## Finding the right strain along [11-20] under uniaxial stress for a chosen transverse strain in MgZn2CdO4 (P3m1)

We look for the strain along [11-20] under uniaxial stress that gives MgZn2CdO4 (P3m1) a transverse strain of −0.501 %, within 0.070 %. Each run is a PBE calculation in VASP. Runs were possible at a fixed set of settings only. These were -2, -1, +1 and +2 %.

The first run is at +1 %. It gives −0.346 %.
The current value is too high. Here the physics helps, since a crystal that is stretched in one direction usually shrinks across it. The next setting is therefore +2 %. It gives −0.698 %.
The search ends without a match. The target of −0.501 % lies between the results for +1 % and +2 %, two neighbouring settings. Neither result is within the tolerance. The closest is +1 %, with −0.346 %. A straight line between the two results reaches the target at about +1.4 %.